Out of 8 films with (110) faces, we wanted the one whose electron affinity is 4.3 eV, give or take 0.1 eV. Each candidate was calculated in turn with HSE06, using VASP 6.6.1. The structures were not relaxed with the same method. That step had been done with PBE beforehand. We already have the band gap of each candidate from previous calculations. They are:

| candidate | crystal structure | film | band gap (eV) |
|---|---|---|---|
| ScAlN2(110) | P4/mmm | 6.5 Å | 2.25 |
| InAs(110) | zinc blende | 17.5 Å | 0.89 |
| AlSb(110) | zinc blende | 4.4 Å | 2.08 |
| In2SbP(110) | – | 8 Å, Sb at the surface | 1.26 |
| HgTe(110) | zinc blende | 14.1 Å | 0.77 |
| SiCO4(110) | C222_1 | 9.0 Å | 6.67 |
| KCl(110) | rock salt | 15.8 Å | 5.55 |
| Ga2BiSb(110) | I-42d | 6.7 Å | 0.38 |

The choice is guided by earlier results for films with (110) faces: in those, a larger band gap mostly came with a smaller electron affinity. For the first run I took In2SbP(110), and the result is 3.4 eV. The result is below the target. I therefore moved to a crystal with a smaller band gap, namely HgTe(110) (0.77 eV), which gives 4.6 eV. A straight line through the last two results puts the target at a band gap of about 0.89 eV. Of the crystals left, InAs(110) comes nearest (0.89 eV), and it gives 4.3 eV. This is close enough to the target of 4.3 eV, so the search ends here, after three runs.